Which biaxial strain in the (0001) plane gives AlGa7As6P2 (R3) the required density

PET-OMat-S+D3(BJ) calculations in UPET locate the biaxial strain in the (0001) plane that gives AlGa7As6P2 (R3) a density of 5.07 g/cm³, within 0.01 g/cm³. The setup permits calculations at -1.2, 0, +1.2 and +2.4 % and at no other settings.

At 0 %, the first run yields 5.24 g/cm³.

The current result is too high, and stretching a crystal usually lowers its density. The search therefore tries +2.4 % next and obtains 5.07 g/cm³.

The result lies within the tolerance, which ends the search after two runs.